At which pressure does SrTi2PbS6 (P4/mmm) reach a density of 4.508 g/cm³, within 0.008 g/cm³? We determine this by PET-MAD-S 1.6 calculations with UPET. No settings other than 0, 1, 2 and 3 GPa can be used for a run.

We begin with 0 GPa, which yields 4.460 g/cm³.

Known from physics: pressure raises the density. With the current value too low, the search moves to 1 GPa and obtains 4.513 g/cm³.

Since this value is within the tolerance, we stop here, after two runs.